The aim is to find the biaxial strain in the (001) plane at which the minimum direct gap of B3AsN2 (I-4m2) reaches 3.533 eV, within 0.010 eV. Calculations with GFN1-xTB in tblite are used to answer this. Runs can be performed at -1.6, -0.8, 0, +0.8 and +1.6 %, and at no settings in between.

We start at -0.8 %, where the calculation yields 3.473 eV.

To learn which way the value moves, a second run is made at -1.6 %, since the result so far is too low. This run gives 3.526 eV. The result lies within the tolerance, and the search is complete after two runs.